The target is a mean nearest-neighbour distance of 2.6167 Å for InSe (R3m), within 0.0060 Å. We calculate with PBE+D3(BJ) in VASP to locate the share of Se replaced by S that gives it. Runs are available at 0, 25, 50, 75 and 100 % and at no other setting.

The first run, at 0 %, gives 2.6631 Å. The opening run at the edge of the range returns a value above the target. That leaves settings on one side only, and 25 % comes next, with a result of 2.6313 Å.

The last step goes the right way but not far enough, so we continue to 50 %. It gives 2.5991 Å. No available setting meets the tolerance. The neighbouring settings 25 % and 50 % bracket the target of 2.6167 Å, yet both miss it. Of the two, 25 % comes closest at 2.6313 Å. Linear interpolation places the target at about 36 %.